The aim is to determine at which pressure the band gap of Sr2CrN3 (P-1) reaches 1.84 eV, within 0.01 eV. This is addressed with calculations at the HSEsol level in VASP. All calculations used structures that had previously been relaxed with r2SCAN. Calculations are available only at 0, 3, 6 and 12 GPa.

Starting at 0 GPa, the calculation gives 1.91 eV.

A value that is too high at the very edge of the range leaves only one direction open. Accordingly, 6 GPa is tried next, with a result of 1.84 eV. This satisfies the tolerance. The search therefore ends, having required two runs in total.